For Mo (bcc), the share of Mo replaced by W is sought at which the transverse speed of sound amounts to 2.561 km/s, with a tolerance of 0.030 km/s. Calculations with PET-OMAD-S in UPET 0.3.1 serve to find it. The settings open to calculation are restricted to 0, 25, 50, 75 and 100 %.

At 50 %, the first run yields 2.680 km/s.
This value is too high. Since a single run does not show in which direction to proceed, a second run is made at 100 %. It gives 2.473 km/s.
From a straight line through the two most recent results, the target is expected at about 79 %. At 75 %, the closest setting available, 2.560 km/s is obtained.
The tolerance is thereby met, and no further runs are needed.